Finding the thickness of a film with (100) faces at which BaSeS3 (P2_1/m) reaches a target electron affinity

The goal is an electron affinity of 3.61 eV for BaSeS3 (P2_1/m), within 0.01 eV, by adjusting the thickness of a film with (100) faces. The runs below were done with PBEsol in GPAW 26.7.0. Only the following settings can be run: 5.4, 10.9, 16.3 and 21.7 Å.

At 10.9 Å the result is 3.70 eV.

This is too high. One run does not show which direction to move in, so the second run is at 21.7 Å, giving 3.77 eV.

The result got further from the target, so I switched direction and tried 5.4 Å, which gives 3.61 eV.

That is within tolerance of the target, so the search stops here.